The question is at which share of Rh replaced by Cu the lattice parameter a of Rh (fcc) reaches 3.5708 Å, within 0.0100 Å. This can be answered with calculations using PET-OMAD-S in UPET 0.3.1. Runs can be set up at 0, 25, 50, 75 and 100 %, but not at any setting other than these.

The first run, at 25 %, gives 3.7393 Å. This is too high. One run does not show which direction to move in, so the second run is at 0 %, giving 3.7777 Å. The direction was wrong. Going the other way, to 75 %, the result is 3.6294 Å. The last step went the right way but not far enough, so the next run is at 100 %, further on. It gives 3.5641 Å. This result is close enough to 3.5708 Å, and the search ends after four runs. Exactly 3.5708 Å would lie at about 97.4 %, judging by interpolation between the runs.